The question is which of 10 crystals that contain sodium reaches a c-axis Drude plasma energy of 5.619 eV, within 0.300 eV. Candidates are calculated one after another using PBEsol in VASP 6.6.1. Known volume per atom of the candidates, taken from earlier calculations:

\begin{tabular}{lr}
\hline
candidate & volume per atom (Å³) \\
\hline
Na2Zn (I4/mcm) & 25.842 \\
Na2In (I4/mcm) & 31.058 \\
NaSiSn (P4/nmm) & 26.067 \\
NaLi5 (P-3m1) & 22.759 \\
NaCdSi (P4/nmm) & 22.463 \\
Na5Li (P-3m1) & 33.549 \\
NaTiSe2 (R-3m) & 20.283 \\
NaTiS2 (R-3m) & 17.480 \\
Na2Au (I4/mcm) & 24.555 \\
Na2F (CdI2 type) & 19.457 \\
\hline
\end{tabular}

For crystals that contain sodium, earlier calculations found a higher c-axis Drude plasma energy mostly where the volume per atom is larger. The next candidate is picked on that basis.

1. The first candidate is Na2F. Its c-axis Drude plasma energy comes out as 0.861 eV.
2. Since the value is too low, NaSiSn is tried next for its larger volume per atom of 26.067 Å³. It gives 1.027 eV.
3. That is below the target, so the next candidate should have a larger volume per atom: Na5Li, whose volume per atom is 33.549 Å³. It gives 5.643 eV.

Close enough to 5.619 eV, so this crystal is the one looked for.